Using the unnamed code with PBEsol, we search for the pressure at which V3Si (Pm-3n) has a mean nearest-neighbour distance of 2.353 Å, to within 0.002 Å. Runs can be done at 0, 3, 6, 9 and 12 GPa, but not at any setting in between or beyond.

We start at 0 GPa and get 2.393 Å. So far the value is too high. Since pressure usually brings the atoms closer together, the next setting to try is 6 GPa, which gives 2.371 Å. A linear estimate from the last two runs points to about 10.9 GPa. We use 12 GPa, the nearest setting we can run, and obtain 2.352 Å. This lies within the tolerance, and we stop here after three runs.